**Locating the share of Ge replaced by Sb that yields a desired lattice parameter c for GeS (R3m)**

The aim is a lattice parameter c of 9.5000 Å (tolerance 0.0600 Å) for GeS (R3m), to be reached by varying the share of Ge replaced by Sb. Calculations use PBEsol in VASP. Calculations are available only at 0, 6.25, 12.5 and 25 %.

We start at 25 % and obtain 10.8413 Å. The first run used a setting at one end of the available range and gave a value above the target, so only settings on one side remain. The next run, at 6.25 %, gives 9.6311 Å.

The last step went in the right direction but not far enough, so 0 % is next. It gives 9.4720 Å. With 9.4720 Å at 0 %, the target is reached. In total, three runs were needed.